The question was what share of S replaced by Te brings the volume per atom of MoS2 (R3m) to 25.707 Å³, give or take 0.400 Å³. I searched for the answer with rev-vdW-DF2 in VASP 6.6.1. I can't choose the setting freely. The runs can be done at 0, 12.5, 62.5, 75 and 100 % and at no other values.

At 62.5 %, the first result was 23.159 Å³. That is too low, and from one run I couldn't tell which way to go, so I tried 75 % next. It gave 24.006 Å³. The last step went the right way but not far enough, so I went on to 100 %. It gave 25.484 Å³. With 25.484 Å³ at 100 %, the target of 25.707 Å³ is met. Altogether that was three runs.

I have put all of these runs in a table below, in the order they were done.

| share replaced (%) | volume per atom (Å³) |
|---|---|
| 62.5 | 23.159 |
| 75 | 24.006 |
| 100 | 25.484 |